Selecting a crystal by maximum zone-centre phonon frequency without LO shift from among crystals that contain potassium

Target: a maximum zone-centre phonon frequency without LO shift of 96 cm⁻¹, within 20 cm⁻¹, among 12 crystals that contain potassium. Candidates are calculated sequentially with r2SCAN in VASP. Each candidate's bulk modulus has already been calculated. The values are summarised in the table below.

| candidate | structure | bulk modulus (GPa) |
|---|---|---|
| KNbO3 | R3m | 126.2 |
| CsKCdSe2 | P-4m2 | 26.2 |
| KF | rock salt | 36.3 |
| KNaSe | half-Heusler | 20.7 |
| K2PtC2 | P-3m1 | 43.3 |
| KMgBi | P4/nmm | 22.2 |
| K4CdAs2 | R-3m | 16.3 |
| KBr | CsCl type | 19.0 |
| KBr | rock salt | 16.1 |
| KTlI2 | P-3m1 | 14.1 |
| KNiF3 | cubic perovskite | 91.7 |
| K2PtCl4 | P4/mmm | 15.6 |

The choice of candidate is guided by earlier results for crystals that contain potassium: in these, the bulk modulus and maximum zone-centre phonon frequency without LO shift mostly rise together, so a higher bulk modulus points to a higher maximum zone-centre phonon frequency without LO shift. First, K2PtC2 is calculated, giving 1829 cm⁻¹. Since the value is too high, K2PtCl4 is tried next because of its lower bulk modulus of 15.6 GPa. Its result is 329 cm⁻¹. Too high. The next choice is KTlI2, whose bulk modulus of 14.1 GPa is lower, and it yields 115 cm⁻¹. This is the crystal the search was looking for, so it ends here.